To find a crystal among 8 crystals that contain lithium whose density is 5.7 g/cm³, within 0.2 g/cm³, we run PBEsol calculations in SIESTA 5.4.2 for one candidate at a time.

Below we list the mean atomic mass of all candidates, which is already known.

\begin{tabular}{lrr}
\hline
candidate & structure & mean atomic mass (u) \\
\hline
Li4GaIn2Bi & R-3m & 67.01 \\
Na2LiTlTe3 & P4/mmm & 91.44 \\
LiTaO3 & R-3 & 47.18 \\
Li3Sb & Fm-3m & 35.65 \\
LiAuSn & P6\_3/mmc & 107.54 \\
LiAg3 & P6\_3/mmc & 82.64 \\
LiZn2Pt & Heusler & 83.20 \\
Li2NbBiO6 & R3 & 41.18 \\
\hline
\end{tabular}

In earlier results for crystals that contain lithium, the mean atomic mass and the density mostly rise together, those with a higher mean atomic mass having a higher density. We follow this trend in choosing.

1. For LiAuSn, the first candidate, the result is 9.3 g/cm³.
2. Being above the target, this points to a lower mean atomic mass, so we try Li4GaIn2Bi at 67.01 u. It yields 5.8 g/cm³.

This is the crystal that was sought, so the search ends here.